At which biaxial strain in the (001) plane does the maximum atomic spin moment of Zn13Fe (C2/m) reach 0.96 μB, within 0.01 μB? Calculations with PBE in Quantum ESPRESSO 7.5 answer this. Each run must use one of the following settings: -2, -1, 0, +1 and +2 %.

The search starts at 0 % with a result of 0.98 μB. The result lies above the target, and a single run gives no direction. The run at -1 % gives 1.00 μB. The linear estimate from the last two runs is about +1.0 %. The next run uses the nearest available setting, +1 %, and gives 0.96 μB. The tolerance is met, which completes the search after three runs.